### Matching a set value of band gap in a screen of crystals of three elements

The question addressed was which of 8 crystals of three elements attains a band gap of 5.2 eV, within 0.1 eV. The band gap was calculated successively for single candidates, using HSE06@PBE with GPAW. Prior to these calculations, the structures were relaxed with PBEsol.

The mean atomic mass was available for every candidate in advance and is tabulated below.

| candidate | mean atomic mass (u) |
|---|---|
| HfSnO4 (Pmn2_1) | 60.2 |
| AlIn2As3 (Cc) | 80.2 |
| HfGeO4 (I4_1md) | 52.5 |
| KLi3F4 (Pm-3m) | 17.0 |
| W3MoO12 (P4mm) | 52.5 |
| GaIn2P3 (Cm) | 65.4 |
| HfCdO3 (R3c) | 67.8 |
| Li2Ge2O5 (Ccc2) | 26.6 |

The selection is guided by earlier results for crystals of three elements, in which a higher mean atomic mass mostly went with a smaller band gap.

The calculations began with HfCdO3, whose band gap came out as 4.0 eV. The value falls short of the target. Accordingly, HfGeO4, whose mean atomic mass is lower at 52.5 u, was calculated next and yielded 3.7 eV. Contrary to the rule of thumb, the result for HfGeO4 departed from the target. The mean atomic mass alone is thus insufficient as a guide, and the search was continued. Since the last result was too low, a candidate with a lower mean atomic mass was taken. For Li2Ge2O5 (26.6 u), 5.3 eV was obtained. This crystal meets the tolerance and is recorded as the result of the search, which required three runs.